Goal: among 10 crystals of space group Pm that contain sulfur, one with a longitudinal speed of sound of 3.273 km/s, within 0.050 km/s. Candidates run one by one with PET-OMat-S in UPET.

Earlier calculations give the mean nearest-neighbour distance of each candidate:

```
candidate      mean nearest-neighbour distance (Å)
Nb2Mo2Se3S3                                  2.477
Sn6Pb2Te2Se5S                                2.803
Cd3PbSe2S2                                   2.627
ZnCd2HgSe2S2                                 2.525
Cd5TeSe3S                                    2.668
MgHg3S4                                      2.535
MgZn3Te2SeS                                  2.504
Al2GaTe2S2                                   2.449
Cd4Te2SeS                                    2.678
Al4TeSeS2                                    2.386
```

For crystals of space group Pm that contain sulfur, earlier results link a larger mean nearest-neighbour distance mostly to a lower longitudinal speed of sound, which guides the next choice.

Start with Cd5TeSe3S. Its longitudinal speed of sound is 3.484 km/s. To bring the result down, Cd4Te2SeS was tried, having a larger mean nearest-neighbour distance of 2.678 Å. It gives 3.321 km/s. That meets the target. The search ends with this crystal after two runs.